Search among crystals of space group P-42m for a target formation energy

The aim is to find, among 9 crystals of space group P-42m, one with a formation energy of −0.2929 eV/atom, within 0.0400 eV/atom. Candidates are calculated one after the other with SevenNet-0 in SevenNet. Known values of the volume per atom, from previous calculations, for all candidates:

```
candidate	volume per atom (Å³)
ZrCoAs	17.270
Zn5CdSb4	26.852
Al2GaInN4	12.198
Zn2CdSb2	27.697
MnAgPtPb	18.866
Ga4SbAsP2	23.286
Si5GeSn2	23.804
Si5Sn2C	20.068
ZrHf2TiO8	11.003
```

The search is guided by earlier results for crystals of space group P-42m, in which a larger volume per atom mostly came with a higher formation energy.

The first candidate is Zn2CdSb2. Its formation energy comes out as 0.0637 eV/atom.

This is too high, so the next candidate has a smaller volume per atom: Zn5CdSb4, with 26.852 Å³. It gives 0.0732 eV/atom.

Zn5CdSb4 moved the value away from the target. The volume per atom is therefore not the only factor, and the search continues. Since the value is above the target, the search moves to a smaller volume per atom. Si5GeSn2, at 23.804 Å³, yields 0.1018 eV/atom.

The result for Si5GeSn2 moved away from the target, against the rule of thumb. The volume per atom alone does not decide the outcome. The search continues. Since the value is above the target, the search moves to a smaller volume per atom. Ga4SbAsP2, at 23.286 Å³, yields −0.3057 eV/atom.

The crystal meets the criterion, so no further candidate is needed. Total: four runs.